The lattice parameter b of NiCuPd4Sn2 (Pmmm) should reach 4.0367 Å, within 0.0007 Å. The share of Pd replaced by Pt needed for this is found from HSE06 calculations in the unnamed plane-wave code. Calculations are available only at the following settings: 0, 6.25, 12.5 and 25 %.

Starting at 25 %, the value comes out as 4.0350 Å.
Because the first setting lay at the limit of the range and the value came out too low, only one side is left to search. The run at 12.5 % gives 4.0387 Å.
Neither 12.5 % nor 25 % gives a result within the tolerance, although the target of 4.0367 Å lies between their results and no setting exists between them. The closer of the two is 25 %, with 4.0350 Å. Linear interpolation puts the target near 19.3 %.